### Search among crystals of space group P-3m1 for a specified maximum zone-centre phonon frequency without LO shift

This memo reports a search among 10 crystals of space group P-3m1 for one with a maximum zone-centre phonon frequency without LO shift of 285.2 cm⁻¹, to within 10.0 cm⁻¹. Candidates are calculated one after another with PET-OMat-S using UPET 0.3.1.

Earlier calculations give the mean nearest-neighbour distance for every candidate, as listed below.

```json
[
  {"candidate": "Al6NiCu2", "mean nearest-neighbour distance (Å)": 2.458},
  {"candidate": "CdAuSn2", "mean nearest-neighbour distance (Å)": 2.871},
  {"candidate": "InAg3", "mean nearest-neighbour distance (Å)": 2.934},
  {"candidate": "Fe3Co4Ni2Sn3", "mean nearest-neighbour distance (Å)": 2.570},
  {"candidate": "Ni3Pd", "mean nearest-neighbour distance (Å)": 2.516},
  {"candidate": "Na2PtGeO4", "mean nearest-neighbour distance (Å)": 2.139},
  {"candidate": "Mg2HgSe3", "mean nearest-neighbour distance (Å)": 2.794},
  {"candidate": "Al2Co", "mean nearest-neighbour distance (Å)": 2.459},
  {"candidate": "Rb4PdPtC4", "mean nearest-neighbour distance (Å)": 2.189},
  {"candidate": "YCd2Si2", "mean nearest-neighbour distance (Å)": 2.728}
]
```

For crystals of space group P-3m1, earlier results link a larger mean nearest-neighbour distance to a lower maximum zone-centre phonon frequency without LO shift in most cases. The choice of candidates follows that trend.

Run 1: InAg3, with 154.1 cm⁻¹.

Too low. Moving to a smaller mean nearest-neighbour distance, the next candidate is CdAuSn2 (2.871 Å), which gives 141.7 cm⁻¹.

Contrary to the trend, CdAuSn2 moves the result away from the target. The search proceeds with mean nearest-neighbour distance as a rough guide only. Next, Mg2HgSe3, picked for its smaller mean nearest-neighbour distance of 2.794 Å because the last value was too low. It returns 282.0 cm⁻¹.

Since this crystal fits, the search stops after three runs.